# Search among crystals of space group Pm for a target band gap

The question for this part of the work was which of 9 crystals of space group Pm reaches a band gap of 0.59 eV, within 0.06 eV. We answered it with PBEsol+D3(BJ) calculations in GPAW, one candidate after another. Before these calculations, the crystal structures had been relaxed with r2SCAN+D3(BJ).

We started from the known mean atomic mass of all candidates, given in the table below.

```
candidate  mean atomic mass (u)
Sn4Se7S                    88.3
ZnCd2SnO4                  59.1
Bi4S4I3Cl                 115.0
Bi4S4ICl3                  99.8
Ge4Se7S                    72.9
Sn2AsPCl2                  69.0
Sn2TeSe2S                  92.5
In2SeS                     85.2
CdSn5O6                    66.8
```

Earlier results for crystals of space group Pm show that those with a higher mean atomic mass mostly also have a larger band gap, and this was used to guide the choice of candidates. The first candidate was CdSn5O6, whose band gap came out as 0.00 eV. As that fell short of the target, In2SeS followed, a crystal with a higher mean atomic mass (85.2 u), and it gave 0.56 eV. This is the crystal that was sought, so the search ended here after two runs.